Finding a desired density among crystals of space group I-4m2 that contain oxygen

The goal is a density of 5.0 g/cm³, within 0.1 g/cm³. We test 9 crystals of space group I-4m2 that contain oxygen one by one, using PET-OMAD-S in UPET 0.3.1. Below, each candidate appears with its known mean atomic mass.

| candidate | mean atomic mass (u) |
|---|---|
| HfNbO4 | 56 |
| VInO4 | 38 |
| VGaO4 | 31 |
| GeSnO4 | 43 |
| LuYV2O8 | 41 |
| VAlO4 | 24 |
| Y2AsPO8 | 34 |
| NbWO4 | 57 |
| La3Ti2N3O4 | 52 |

For crystals of space group I-4m2 that contain oxygen, mean atomic mass and density mostly rise together in earlier results. A higher mean atomic mass therefore suggests a higher density. We start with NbWO4. It gives 8.4 g/cm³. Since the value is too high, we try VGaO4. Its mean atomic mass of 31 u is lower. The result is 4.7 g/cm³. Linear estimate: a mean atomic mass of about 33 u. Nearest remaining candidate: Y2AsPO8, at 34 u. Result: 4.5 g/cm³. For Y2AsPO8, the value went the wrong way. The mean atomic mass alone does not decide the result. We continue. Since the value is too low, we try VInO4. Its mean atomic mass of 38 u is higher. The result is 5.0 g/cm³. The tolerance is met. The search is complete after four runs.